**Screening of crystals with the wurtzite structure for a given minimum direct gap**

Among 8 crystals with the wurtzite structure, a crystal with a minimum direct gap of 1.18 eV, within 0.10 eV, is sought. Candidates are calculated one after another with rVV10, using VASP. The mean nearest-neighbour distance of each candidate is known from earlier calculations and is listed below.

```
candidate,mean nearest-neighbour distance (Å)
GaP,2.39
AlP,2.39
BP,1.97
InP,2.59
BN,1.57
AlN,1.91
GeSe,2.63
ZnS,2.36
```

Earlier results for crystals with the wurtzite structure show that those with a larger mean nearest-neighbour distance mostly have a smaller minimum direct gap. This guides the choice of candidates.

The first candidate is InP, with a calculated minimum direct gap of 0.26 eV.

To bring the result up, a candidate with a smaller mean nearest-neighbour distance is needed. The next calculation is for GaP, with a mean nearest-neighbour distance of 2.39 Å, and gives 1.19 eV.

With this result inside the tolerance, the search identifies this crystal as the one sought.